Sought: a crystal among 10 films with (010) faces whose ionisation energy is 5.5 eV, within 0.2 eV. The ionisation energy is obtained with HSE03 in VASP 6.6.1, for one candidate at a time. Relaxation of the crystal structures had been carried out with PBE in advance.

Earlier calculations provide the band gap of every candidate. The values are shown below.

```
candidate     crystal structure              film  band gap (eV)
ZnSnAsP(010)                 Cc             4.1 Å           1.44
TiGeO4(010)                Cmmm            16.3 Å           2.34
SiGeN2O(010)                 Cm             6.0 Å           2.85
SiO2(010)                Pna2_1            14.3 Å           5.16
SiGe5(010)                 Imm2  18.2 Å, H-capped           0.97
ZrHfO4(010)                Pmmn             3.6 Å           4.97
TeO2(010)            P2_12_12_1             7.7 Å           3.97
Ba2Sn(010)                 Pnma            11.4 Å           0.35
ZrTiO4(010)            P2_12_12            12.8 Å           4.00
Ge2TeS(010)                  Cm             4.0 Å           1.48
```

A trend known from earlier results for films with (010) faces was used: a larger band gap mostly goes with a higher ionisation energy.

First, TeO2(010) is calculated, giving an ionisation energy of 6.6 eV. The last value lies above the target. Moving to a smaller band gap, SiGeN2O(010) (2.85 eV) is calculated, and 7.4 eV is obtained. The result for SiGeN2O(010) does not follow the rule of thumb and lies further from the target. Other factors besides the band gap evidently play a part. The search continues. A crystal with a smaller band gap is required, as the last value is too high. ZnSnAsP(010), whose band gap is 1.44 eV, yields 5.6 eV. The target of 5.5 eV is met by ZnSnAsP(010), with 5.6 eV.